### Setting pressure to obtain a target volume per atom for Ti8CN3 (C222)

For Ti8CN3 (C222), the pressure was sought at which the volume per atom equalled 12.2 Å³ to within 0.1 Å³. The runs used PET-OMAD-S in UPET. Runs were possible only at the following settings: 0, 4, 8 and 12 GPa.

The first run, at 0 GPa, gave 12.5 Å³. At this point the result was too high. It is known that pressure lowers the volume per atom. The search therefore moved to 8 GPa, which gave 11.9 Å³. From the last two runs, a linear estimate placed the target near 4.0 GPa. The nearest available setting, 4 GPa, gave 12.2 Å³. The result lay close enough to the target of 12.2 Å³, so the search stopped here.